Searching silicon-doped crystals for a given substitution energy

Problem: 10 silicon-doped crystals are candidates for a substitution energy of −0.60 eV, within 0.10 eV. We calculate them one by one with PET-OMat-S in UPET 0.3.1. From earlier calculations, the candidates have the following values of change in volume per atom.

| candidate | crystal structure | defect | change in volume (%) |
|---|---|---|---|
| Al2Pt | antifluorite | Si-doped, cell of 24 atoms | −0.833 |
| GaAlP2 | I-42d | Si-doped, cell of 32 atoms | −0.810 |
| LaTaN2O | Fmmm | Si-doped, cell of 30 atoms | 4.529 |
| Cu2ZnSnSe4 | I-4 | Si-doped, cell of 32 atoms | 3.142 |
| GaBP2 | R3m | Si-doped, +1% biaxial strain in the (0001) plane, cell of 28 atoms | −0.557 |
| Zn2GaCuS4 | I-42m | Si-doped, cell of 32 atoms | −0.668 |
| Al2SbP | P-4m2 | Si-doped, cell of 32 atoms | −0.668 |
| GaAl3N4 | Cm | Si-doped, cell of 32 atoms | −1.804 |
| Ti2AlN | P6_3/mmc | Si-doped, cell of 32 atoms | −0.921 |
| Ga3InN4 | P3m1 | Si-doped, cell of 32 atoms | −1.479 |

For silicon-doped crystals, earlier results show that those with a larger change in volume per atom mostly have a higher substitution energy, so the choice follows change in volume per atom.

The first candidate is Si-doped Al2Pt, with a substitution energy of 0.50 eV. This is too high, so a crystal with a smaller change in volume per atom comes next: Si-doped GaAl3N4, with a change in volume per atom of −1.804 %. It gives −0.63 eV. The search ends here: this crystal is the one sought, after two runs.